## Selection of a crystal with a target shear modulus from crystals of space group Fm-3m

A shear modulus of 12.2 GPa, within 2.0 GPa, is the target of this search among 10 crystals of space group Fm-3m. For each candidate, the shear modulus is obtained from a separate CHGNet 0.3.0 calculation in the chgnet package. For each candidate, the volume per atom obtained in earlier calculations is shown below.

| candidate | volume per atom (Å³) |
|---|---|
| Cs2AuPtF6 | 19.72 |
| Na2NiF6 | 12.34 |
| Sr2VAlO6 | 11.34 |
| K2NiF6 | 15.37 |
| Sr2VGaO6 | 11.84 |
| Cs2NiF6 | 20.52 |
| CrWO6 | 13.18 |
| Ba2TaRuO6 | 13.86 |
| K2NaScF6 | 15.93 |
| K2NaAlF6 | 14.05 |

In earlier results for crystals of space group Fm-3m, the shear modulus is mostly lower when the volume per atom is larger. The selection of candidates is based on this. A first calculation is made for CrWO6, yielding 63.4 GPa. A larger volume per atom is sought in the next candidate because the last result lies above the target. This leads to Cs2AuPtF6, with 19.72 Å³, which gives 2.0 GPa. This result is below the target, so a crystal with a smaller volume per atom is taken next: K2NiF6, whose volume per atom is 15.37 Å³. It gives 10.3 GPa. This crystal is therefore accepted as the one looked for, and the search is concluded.